Target: mean nearest-neighbour distance of Zn3GaInO6 (R3m) equal to 1.9602 Å, within 0.0020 Å. The pressure needed is found from PET-OMAD-S calculations in UPET. No settings other than 0, 3, 6 and 12 GPa can be run.

The search begins at 0 GPa, which gives 1.9724 Å.

Result so far: too high. It is known that pressure usually brings the atoms closer together. Accordingly, 6 GPa was run next and gave 1.9491 Å.

A straight line through the last two runs reaches the target at about 3.1 GPa. The nearest available setting, 3 GPa, gives 1.9602 Å.

The target of 1.9602 Å is met at 3 GPa (1.9602 Å). Total: three runs.